HSE03 calculations in VASP, one candidate at a time, are used to find which of 9 crystals of three elements has a band gap of 0.931 eV to within 0.050 eV. Geometry relaxation was done separately, with rev-vdW-DF2.

The mean atomic mass is already known for every candidate:

| candidate | structure | mean atomic mass (u) |
|---|---|---|
| MgSnS2 | P-6m2 | 51.78 |
| In2PCl | P-6m2 | 74.02 |
| Sc2Ge2Te5 | P-3m1 | 97.02 |
| Ge2Sb2Te5 | P-3m1 | 114.09 |
| Ga2Ge2Te5 | P-3m1 | 102.52 |
| Ga4Te3Se3 | C2/m | 89.86 |
| Al2PCl | P-6m2 | 30.10 |
| GeSb2Te4 | R3m | 118.08 |
| ZrWO5 | Pmc2_1 | 50.72 |

The choice of candidates follows a trend seen earlier for crystals of three elements. Those with a higher mean atomic mass mostly have a smaller band gap.

Run 1, Al2PCl: 1.208 eV. Above target. Next is ZrWO5, with a higher mean atomic mass of 50.72 u: 1.906 eV. The rule of thumb fails for ZrWO5: its result moved away from the target. So mean atomic mass is not the only factor. The search goes on. To bring the value down, Sc2Ge2Te5 is chosen for its higher mean atomic mass (97.02 u). Result: 0.897 eV. That is within the tolerance around the target of 0.931 eV, so this crystal is the answer. The search took three runs.